Using PET-MAD-S 1.6 in UPET, we search for the pressure that brings the density of SiC (zinc blende) to 3.257 g/cm³, accepting any result within 0.007 g/cm³. The available settings are 0, 2.5, 5, 7.5 and 10 GPa, and any answer must come from this list.

The first run, at 0 GPa, gives 3.217 g/cm³. Our current value was too low. Physics helps here: pressure raises the density. That fixes the side of the next setting, 5 GPa, and the run there gave 3.293 g/cm³. A straight line through the last two runs reaches the target at about 2.6 GPa. The nearest setting available is 2.5 GPa, and it gives 3.256 g/cm³. This is within the tolerance. The search ends at 2.5 GPa, with 3.256 g/cm³, after three runs in total.